**Picking out one of the crystals of three elements by its refractive index at 193 nm**

Among 8 crystals of three elements, I'm looking for one whose refractive index at 193 nm comes to 2.0, within 0.1. Method: TPSS in VASP 6.6.1, one candidate per run. We already have the band gap for all candidates from earlier calculations:

| candidate | structure | band gap (eV) |
|---|---|---|
| Zr3HfO8 | I-42m | 4.2 |
| Al2AsN | Cm | 1.5 |
| SrNbO3 | R-3c | 0.0 |
| CaNbO3 | R-3c | 0.0 |
| PbTiO3 | cubic perovskite | 1.6 |
| TiPbSe3 | cubic perovskite | 0.0 |
| TiPbS3 | cubic perovskite | 0.0 |
| GaInS3 | Cc | 1.6 |

The choice leans on earlier results for crystals of three elements, where a larger band gap has mostly meant a higher refractive index at 193 nm. Candidate 1 is PbTiO3, with a refractive index at 193 nm of 2.5. That's too high, so next is a crystal with a smaller band gap: SrNbO3, at 0.0 eV. It gives 1.6. Too low. Going to a larger band gap, I picked Al2AsN (1.5 eV), which gives 1.9. That is the one. Finished after three runs.